At which biaxial strain in the (001) plane does the minimum direct gap of AlH3O3 (P2_12_12_1) reach 5.626 eV, within 0.030 eV? Calculations with PBE in GPAW 26.7.0 should answer this. Only a fixed set of settings can be run here: -2, -1, 0, +1 and +2 %.

Run one is at 0 % and yields 5.787 eV. The value is above the target. To see which way the setting acts, we try −2 % and get 6.019 eV. A straight line through the last two runs reaches the target at about +1.4 %. The nearest available setting is +1 %, which gives 5.638 eV. Good enough. The search is finished.

For reference, the full set of runs in the order they were done:

```
strain (%)  minimum direct gap (eV)
0                             5.787
−2                            6.019
1                             5.638
```